We determine, with LDA in SIESTA 5.4.2, the share of Ni replaced by Pd at which Ni3Pt2 (C2/m) attains a volume per atom of 13.686 Å³ to within 0.100 Å³. The accessible settings are restricted to 0, 33.3, 66.7 and 100 %.

We begin at 33.3 % and obtain 12.911 Å³. The result lies below the target. To find the direction, we calculate at 0 % and obtain 12.088 Å³. The last two results, joined by a straight line, meet the target near 65 %. At 66.7 %, the closest available setting, the value is 13.672 Å³. With this result within tolerance, the search for 13.686 Å³ ends.